## Search for a given minimum direct gap in crystals that contain aluminium

Target: a minimum direct gap of 2.739 eV, within 0.100 eV, among 10 crystals that contain aluminium. Candidates are computed in turn with PBE in VASP 6.6.1.

Each candidate's formation energy, taken from earlier calculations:

```
candidate   structure  formation energy (eV/atom)
LuScAl2O6      P2_1/c                     -3.1186
Cs3AlF6         Fm-3m                     -3.1360
SrHfAl2O6      P4/mmm                     -2.9151
Al3BP4          P-43m                     -0.4183
Al2B3P2N3          Cm                     -0.5578
AlAgSeS    I2_12_12_1                     -0.6873
Al2GeSnO6          R3                     -2.0450
LaAlO3           R-3c                     -3.3180
ScAl2InN4         I-4                     -1.0353
AlIn3AsP3          Pm                     -0.3064
```

Since a higher formation energy has mostly meant a smaller minimum direct gap for crystals that contain aluminium in earlier results, the next candidate is picked by its formation energy.

First candidate: Al2GeSnO6, with a minimum direct gap of 1.961 eV. The result is too low. Next comes SrHfAl2O6, whose formation energy is lower (-2.9151 eV/atom). It gives 2.749 eV. With this result the search has found its crystal, after two runs.